Searching crystals that contain nitrogen for a given mean nearest-neighbour distance

This section looks for one among 8 crystals that contain nitrogen with a mean nearest-neighbour distance of 2.19 Å, within 0.01 Å. Candidates are calculated one at a time with SevenNet-l3i5 in SevenNet. The candidates and their known values of mean atomic mass are shown below.

```
candidate   structure  mean atomic mass (u)
Sc2AlInN4        Pmm2                 35.97
Sc2AlN3            R3                 26.49
Ga2PN            P3m1                 46.11
TiMoN2          P-3m1                 42.96
Hf4AlN3      P6_3/mmc                 97.87
HfIn3N4         Pm-3m                 72.37
LaHfNO2    I2_12_12_1                 72.68
BN           wurtzite                 12.41
```

The choice is guided by earlier results. For crystals that contain nitrogen, those with a higher mean atomic mass mostly show a larger mean nearest-neighbour distance.

1. The first candidate is BN. Its mean nearest-neighbour distance comes out as 1.57 Å.
2. This is too low. So the next candidate should have a higher mean atomic mass. It is LaHfNO2, with a mean atomic mass of 72.68 u. It gives 2.19 Å.

This crystal is the one sought. The search took two runs.